# Dependence of the uniaxial stress of NiPtGe2 (Pmc2_1) on strain along [010] under uniaxial stress

At which strain along [010] under uniaxial stress does NiPtGe2 (Pmc2_1) attain a uniaxial stress of -2.3 GPa, within 0.3 GPa? The question was addressed by a series of PBEsol calculations in CP2K 2026.2. Calculations are available only at -2.4, -1.2, +1.2 and +2.4 %.

Starting at -1.2 % gave -1.6 GPa.

It is known that more stretching needs more tensile stress. Because the current value is too high, -2.4 % was chosen next, and it yielded -3.2 GPa.

Between -2.4 % and -1.2 %, two adjacent settings, the target of -2.3 GPa is crossed, but neither result is close enough to it. The nearest value is -1.6 GPa, for -1.2 %. By linear interpolation, the target would be reached at about -1.7 %.